The aim here is to identify, among 13 films with (110) faces, a crystal whose electron affinity equals 4.26 eV within 0.10 eV. Candidates are calculated one after another with PBEsol in Quantum ESPRESSO.

The candidates, together with their band gaps from earlier calculations, are listed below.

```
candidate      crystal structure                    film  band gap (eV)
In2AsP(110)                I-42d                   6.3 Å          0.427
Cs5I2Cl3(110)                  –  14 Å, I at the surface          3.320
BaZnF4(110)               Cmc2_1                  12.1 Å          4.541
MgS(110)               rock salt                   5.5 Å          0.756
SiC(110)             zinc blende         4.6 Å, H-capped          2.558
BeSe(110)            zinc blende                   9.1 Å          2.061
GaCuSe2(110)               I-42d                   7.9 Å          1.124
YScInN3(110)                I4mm                   9.4 Å          0.870
YNbO4(110)                  C2/c                   9.5 Å          3.411
HfGeTe4(110)              Cmc2_1                   7.7 Å          0.620
SiO2(110)                 rutile                  11.8 Å          3.940
CuBS2(110)                 I-42d                   5.3 Å          1.094
CaCl2(110)              fluorite                   7.0 Å          4.292
```

Among films with (110) faces, a larger band gap has in earlier results mostly gone together with a smaller electron affinity. The search draws on this tendency. The first candidate is SiO2(110), for which the electron affinity comes out as 4.04 eV. To raise the result, the search moves to a smaller band gap, selecting YNbO4(110) (3.411 eV). The value obtained is 1.93 eV. With YNbO4(110), the result moves away from the target, in contrast to what the rule of thumb suggests. Since the band gap is clearly not decisive by itself, the search is continued. Since the value falls short of the target, the next candidate should have a smaller band gap. The choice falls on In2AsP(110) (0.427 eV), which gives 4.62 eV. On a linear estimate, the target should be met at a band gap near 0.826 eV. YScInN3(110), with a band gap of 0.870 eV, is the nearest of the remaining crystals and gives 2.87 eV. A straight line through the last two results places the target at a band gap of about 0.518 eV. Of the remaining candidates, HfGeTe4(110) comes closest, with 0.620 eV, and gives 4.22 eV. This identifies the crystal sought, and the search concludes after five runs.